Calculations with LDA (VASP) are used to find the strain along [100] under uniaxial stress that brings the volume per atom of Ti3TaSi4 (Pmmm) to 14.264 Å³, within 0.007 Å³. Calculations are available only at the following settings: -1.6, -0.8, 0, +0.8 and +1.6 %.

At 0 %, the initial calculation yields 14.209 Å³.

It is known that stretching a crystal usually gives it more volume. As the value so far is too low, the search moves to +1.6 %, which gives 14.278 Å³.

The target lies between the results at 0 % and +1.6 %. So the next run is at +0.8 %, between them. It gives 14.244 Å³.

No setting meets the tolerance. The target of 14.264 Å³ lies between the results for +0.8 % and +1.6 %, which are neighbouring settings, but neither result is close enough. The closest is +1.6 %, at 14.278 Å³. Linear interpolation between the two places the target at about +1.27 %.

The runs, in chronological order, are summarized in the following table.

```
strain (%)	volume per atom (Å³)
0	14.209
1.6	14.278
0.8	14.244
```